So here's the problem: for Nb3V3Sn2 (R32), what biaxial strain in the (0001) plane gives a density of states near the Fermi level of 1.310 states/eV per atom, to within 0.010 states/eV per atom? We'll work it out with RPBE calculations in Elk. We took the structures as relaxed with LDA and then ran the calculations on them. The set of possible runs is limited to -0.8, 0, +0.8 and +1.6 %.

So first we try 0 %. That gives 1.333 states/eV per atom. The result is too high. To find out which direction helps, we make a second run at +1.6 %, which comes out at 1.236 states/eV per atom. The runs at 0 % and +1.6 % lie on either side of the target. A setting in between, +0.8 %, gives 1.285 states/eV per atom. The search stops with no setting found. The two neighbours 0 % and +0.8 % bracket the target, 1.310 states/eV per atom, but both results are outside the tolerance. We report 0 % as the closest, at 1.333 states/eV per atom, and note that a straight line between the two results reaches the target at about +0.38 %.